## A search over the pressure for a target mean nearest-neighbour distance of GaAlAs2 (P3m1)

For GaAlAs2 (P3m1), the mean nearest-neighbour distance depends on the pressure. The aim is a mean nearest-neighbour distance of 2.4708 Å, within 0.0010 Å. We calculate it with PBE in VASP 6.6.1. The choice of setting is limited. A run can be made at 0, 0.5, 1, 1.5 and 2 GPa only.

The first setting is 0 GPa. It gives 2.4826 Å. So far the result is too high. It is known that pressure usually brings the atoms closer together. The search therefore moves to 1 GPa. The value there is 2.4702 Å. This is within the tolerance. No further run is needed. By interpolation, the setting for exactly 2.4708 Å is about 0.952 GPa.